**Volume per atom of LiAu2Sb2 (I4/mmm) as a function of pressure**

Runs in Quantum ESPRESSO 7.5 with PBE are used to find the pressure at which the volume per atom of LiAu2Sb2 (I4/mmm) comes to 24.971 Å³, to within 0.060 Å³. The choice is restricted to 0, 0.5, 1 and 1.5 GPa.

First run at 0 GPa: the result is 25.733 Å³. 0.5 GPa is tried next because the value so far is too high and pressure lowers the volume per atom. The result is 25.430 Å³. The last step went the right way but not far enough. Next is 1.5 GPa, which gives 24.829 Å³. The target lies between the results at 0.5 GPa and 1.5 GPa, so the next run is at 1 GPa. It gives 25.125 Å³. No available setting reaches 24.971 Å³ within the tolerance. The target sits between the neighbouring settings 1 GPa and 1.5 GPa, and a straight line between their results meets it at about 1.26 GPa. The nearer of the two is 1.5 GPa, which gives 24.829 Å³.